### Finding the biaxial strain in the (001) plane that gives Al3CoPtRu (P4mm) a chosen density

Runs with PET-OMat-S in UPET are used to find the biaxial strain in the (001) plane that brings the density of Al3CoPtRu (P4mm) to 9.34 g/cm³, within 0.03 g/cm³. Calculations are available only at -3, -1.5, 0, +1.5 and +3 %.

Starting at 0 %, the value is 9.08 g/cm³.

So far the result is too low, and stretching a crystal usually lowers its density. The search therefore continues with -1.5 %, giving 9.23 g/cm³.

A linear estimate from the last two runs puts the target near -2.6 %. The closest available setting is -3 %, which gives 9.36 g/cm³.

The search therefore ends, since the result is within the tolerance.